# The maximum atomic spin moment of films that contain nickel and the search for a target value

The question is which of 12 films that contain nickel reaches a maximum atomic spin moment of 1.83 μB, to within 0.10 μB. Each candidate is calculated in turn using PBEsol in Quantum ESPRESSO. For each candidate, the density of states near the Fermi level was already available from earlier calculations:

| candidate | crystal structure | film | DOS within 0.2 eV of the Fermi level (states/eV per atom) |
|---|---|---|---|
| CoNi6(100) | C2/m | 5.0 Å | 1.511 |
| AlFeCoNi(110) | P4mm | 6.1 Å | 0.515 |
| Fe2Ni3Ru(110) | P4/mmm | 3.5 Å | 1.264 |
| NiPd(11-20) | R-3m | 6.6 Å | 1.615 |
| MnFe2Ni9(0001) | P-3m1 | 18.2 Å | 0.829 |
| MnNiTe2(10-10) | P-3m1 | 3.5 Å | 0.705 |
| CoNiPt(010) | Imm2 | 8.9 Å | 1.253 |
| MnFe2NiPt2(110) | P4/mmm | 7.6 Å | 0.939 |
| Fe2Ni2Ru(110) | – | 8 Å, Ru at the surface | 1.094 |
| CoNi3(0001) | P6_3/mmc | 6.0 Å | 1.410 |
| FeNi2(001) | P2/m | 18.1 Å | 0.978 |
| NiAu(001) | C2/m | 12.9 Å | 1.264 |

The choice was guided by earlier results for films that contain nickel, among which those with a higher density of states near the Fermi level mostly have a smaller maximum atomic spin moment.

NiPd(11-20) is calculated first, with a result of 0.93 μB. The result is below the target, so we choose a crystal with a lower density of states near the Fermi level, namely Fe2Ni3Ru(110) (1.264 states/eV per atom). It gives 2.90 μB. The last two results give a linear estimate of about 1.455 states/eV per atom for the density of states near the Fermi level. Among the candidates left, CoNi3(0001) is closest with 1.410 states/eV per atom, and its result is 1.95 μB. From a straight line through the last two results, the target should lie at a density of states near the Fermi level of about 1.428 states/eV per atom. CoNi6(100), at 1.511 states/eV per atom, is the nearest of those left and gives 1.82 μB. This crystal meets the target within the tolerance, which ended the search after four runs.